This entry determines, by calculations with MS1 in VASP, the pressure that brings the minimum direct gap of H3C5 (P2_1/c) to 2.59 eV within 0.02 eV. Before these calculations, the structures were relaxed with HSE06+D3. Results can be obtained at 0, 2, 4 and 6 GPa and at no other setting.

Starting at 6 GPa, one obtains 2.33 eV. The search began at the end of the range. That first value was too low. So the remaining settings all lie on one side. Next comes 2 GPa, which gives 2.58 eV. This falls within the tolerance of the target, so the search ends.